For 10 crystals of space group I4mm, the task is to find one whose formation energy equals −1.1459 eV/atom within 0.0700 eV/atom, by calculating the formation energy of single candidates in MACE 0.3.16 with MACE-MPA-0. The table below lists the mean nearest-neighbour distance of the candidates, as determined in earlier calculations.

| candidate | mean nearest-neighbour distance (Å) |
|---|---|
| HfTa2Nb2N5 | 2.2137 |
| MnFeCo | 2.4674 |
| InNiCu | 2.6151 |
| Ca4BiPO | 2.5945 |
| CoPt3Si4 | 2.3974 |
| ZrHfN2O | 2.0472 |
| Sc4AlIn2N7 | 2.1616 |
| CaFe2AsP | 2.3846 |
| Ta3W4 | 2.7133 |
| LuVHg | 2.9845 |

In earlier results for crystals of space group I4mm, the mean nearest-neighbour distance and the formation energy mostly rise together: a larger mean nearest-neighbour distance goes with a higher formation energy. This trend is used in selecting the next candidate. A first calculation for LuVHg gave a formation energy of 0.1315 eV/atom. Since the value was above the target, InNiCu was tried next, with a smaller mean nearest-neighbour distance of 2.6151 Å. The result was −0.0097 eV/atom. As the last result is too high, HfTa2Nb2N5, with a smaller mean nearest-neighbour distance (2.2137 Å), was calculated next and gave −1.1574 eV/atom. The value falls within the tolerance, so the search was stopped at this crystal.